At which share of Hf replaced by Ti does the density of Hf (fcc) come to 11.70 g/cm³, within 0.50 g/cm³? This is determined with PBEsol in VASP. No settings other than 0, 25, 50, 75 and 100 % were considered in the runs.

The search is started at 0 %, which gives 13.83 g/cm³. Since the value at the extreme setting was already too high, the search is limited to the settings on one side. 50 % is tried next and gives 9.87 g/cm³.

The target is estimated at about 27 % by a straight line through the last two points. A run at 25 %, the nearest available setting, gives 11.95 g/cm³. The target of 11.70 g/cm³ is met within the tolerance, and the search is stopped.